## Search over biaxial strain in the (010) plane for a given density of Ti3NbO8 (P2/m)

For Ti3NbO8 (P2/m), the biaxial strain in the (010) plane is varied until the density is within 0.01 g/cm³ of 4.66 g/cm³. The runs use PBEsol in VASP. The available settings are limited to -1, -0.5, 0, +0.5 and +1 %.

Starting at 0 %, the result is 4.72 g/cm³. The next run uses +1 % and gives 4.66 g/cm³. It was chosen because the value so far is too high and stretching a crystal usually lowers its density. This is within the tolerance, and the search ends here.